Target: a mean nearest-neighbour distance of 2.048 Å for Cu4Cl2O (I4/mmm), with a tolerance of 0.004 Å. We vary the pressure and calculate each case with PBEsol in VASP. Only 0, 3, 6 and 9 GPa are possible settings for a run here.

At 0 GPa the result is 2.132 Å.
So far the result is too high. The physics helps here: pressure usually brings the atoms closer together. Following that, we run 3 GPa and obtain 2.087 Å.
The linear estimate from the last two runs is about 5.6 GPa. The nearest setting we can use is 6 GPa: 2.063 Å.
A linear estimate through the last two runs points to about 7.9 GPa. We run the nearest setting, 9 GPa, and obtain 2.045 Å.
The result matches 2.048 Å within the tolerance, which ends the search after four runs.